Calculations with PET-OMAD-S in UPET 0.3.1 are used to find the strain along [110] under uniaxial stress at which ReO3 (ReO3 type) has a maximum zone-centre phonon frequency without LO shift of 737.2 cm⁻¹, to within 2.0 cm⁻¹. Calculations are available for -2.25, -1.5, -0.75 and 0 % only.

Starting at 0 %, a value of 710.5 cm⁻¹ is obtained. Since the value at the extreme setting was already too low, the search is limited to the settings on one side. -1.5 % is tried next and gives 737.7 cm⁻¹. With this, the tolerance is satisfied. In total, two runs were made.